Screening crystals of space group R3 for a given density of states near the Fermi level

Which of 8 crystals of space group R3 has a density of states near the Fermi level of 0.79 states/eV per atom, within 0.02 states/eV per atom? We answer this by calculating the density of states near the Fermi level of one candidate after another with r2SCAN+rVV10 in VASP 6.6.1. The crystal structures had been relaxed with PBE before these calculations. For each candidate, the mean atomic mass is available in advance, as listed below.

```
candidate,mean atomic mass (u)
Si7Ge,33.65
ScTiBi2O6,60.68
Ni4Si3Ge,48.96
Ta3Co3RuGe,111.67
Mn2FeSnO6,38.04
Mn2CoSnO6,38.35
Si7C,26.08
Co3RuSi3Ge,54.34
```

Among crystals of space group R3, a higher mean atomic mass mostly goes with a higher density of states near the Fermi level, according to earlier results. The search uses this trend.

We start with Si7Ge, which gives 0.07 states/eV per atom.

This is below the target, so a crystal with a higher mean atomic mass is next: Ta3Co3RuGe, with 111.67 u. It gives 0.79 states/eV per atom.

This matches the target of 0.79 states/eV per atom, so the search ends with this crystal.